## Finding the right biaxial strain in the (010) plane for the band gap of Sn2SbS2I3 (Cmcm)

For Sn2SbS2I3 (Cmcm), we want a band gap of 0.57 eV (within 0.01 eV) and ask which biaxial strain in the (010) plane gives it. Calculations with LDA in CP2K 2026.2 were used to find out. All crystal structures come from an earlier relaxation with rev-vdW-DF2. The runs were limited to 0, +1, +2 and +3 %, so no other settings were available to us.

The run at +2 % comes out at 0.45 eV. The result is too low. With only one point the direction is unclear, so we checked +1 % as well: 0.54 eV.

We moved in the right direction, just not far enough. Going on to 0 % gives 0.57 eV. This is close enough to 0.57 eV, and we are done after three runs.